This entry documents a search among 9 crystals of space group Cc that contain sulfur for a static permittivity of 11.51 (tolerance 0.10), evaluating candidates individually with PBEsol in the unnamed code. Values of band gap from earlier calculations are available for all candidates and are shown here.

| candidate | band gap (eV) |
|---|---|
| Ga2S3 | 1.8 |
| Al2TeSeS | 2.5 |
| MgZnSeS | 2.2 |
| Al2S3 | 2.8 |
| AlGaTeS2 | 1.9 |
| In2SeS2 | 1.4 |
| Ga2TeSeS | 1.7 |
| Ca2MgS3 | 3.4 |
| GaInTeS2 | 1.6 |

Among crystals of space group Cc that contain sulfur, a larger band gap has mostly gone with a lower static permittivity in earlier results, and the search uses this as a guide.

The first candidate is In2SeS2, with a static permittivity of 13.01. As the result exceeds the target, the next candidate should have a larger band gap. AlGaTeS2, with 1.9 eV, yields 9.11. A linear estimate from the last two results places the target near a band gap of 1.6 eV. The closest remaining candidate is GaInTeS2, at 1.6 eV, which yields 9.76. The search closes here without a result. According to the results collected and the rule used to guide the search, a crystal meeting the aim would have a band gap from 1.4 eV to 1.6 eV, and no untried candidate lies in this range. The closest approach, 13.01, belongs to In2SeS2.